For SiGeSn2O8 (Cmm2), the question is what strain along [001] under uniaxial stress gives a volume per atom of 10.21 Å³, within 0.01 Å³. Runs at different settings were calculated in LAMMPS 22 Jul 2025 with rigid-ion Morse. Only a fixed set of settings is available for the runs, namely -4.5, -3, -1.5 and 0 %.

The search starts at 0 %, where the result is 10.35 Å³. Because stretching a crystal usually gives it more volume, and the value at this point is too high, it makes sense to move to -1.5 %. This run gave 10.28 Å³. A straight line through the last two runs reaches the target at about -3.0 %. The nearest setting available is -3 %, which gives 10.21 Å³. This meets the target of 10.21 Å³ within the tolerance, and the search ends.

All of these runs are collected in the following table, in the order they were carried out.

```
strain (%)  volume per atom (Å³)
0                          10.35
-1.5                       10.28
-3                         10.21
```